A band gap of 0.79 eV, within 0.04 eV, is sought among 11 crystals of space group R3m that contain sulfur. The band gap of each candidate is obtained separately from an r2SCAN+rVV10 calculation in VASP.

The table below lists the formation energy for each candidate, taken from earlier calculations.

```
candidate   formation energy (eV/atom)
WTeS                            -0.453
GeSb2S4                         -0.264
In2CS                            0.082
Ge2SnSb2S6                      -0.278
ReTeS                           -0.076
CdPbSeS                         -0.648
MgCdS2                          -1.246
GeSnTeS                         -0.244
MoTeS                           -0.619
PbSnS3                          -0.541
WSeS                            -0.778
```

Within crystals of space group R3m that contain sulfur, previous results suggest that a higher formation energy usually comes with a smaller band gap, so the formation energy serves as a guide.

1. Starting with ReTeS, the calculation gives 0.00 eV.
2. Since the result lies below the target, the next candidate should have a lower formation energy. The crystal WTeS, with -0.453 eV/atom, gives 0.77 eV.

The value is close enough to the target of 0.79 eV, so the search ends with this crystal.